Using PBE in Quantum ESPRESSO 7.5, I looked for the thickness of a film with (100) faces at which the mean nearest-neighbour distance of SnO2 (rutile) equals 2.058 Å to within 0.002 Å. The settings available to me were limited to 4.8, 7.3, 9.7 and 12.1 Å.

At 7.3 Å, the result is 2.048 Å. The result is too low, and I do not yet know which way to turn. At 12.1 Å, I get 2.063 Å. 7.3 Å and 12.1 Å lie on either side of the target, so 9.7 Å is the natural next step. It gives 2.057 Å. Since this is within the tolerance, there was no need for another run.

For completeness, here are all the runs described above, in the order I made them.

```json
[
  {"thickness (Å)": 7.3, "mean nearest-neighbour distance (Å)": 2.048},
  {"thickness (Å)": 12.1, "mean nearest-neighbour distance (Å)": 2.063},
  {"thickness (Å)": 9.7, "mean nearest-neighbour distance (Å)": 2.057}
]
```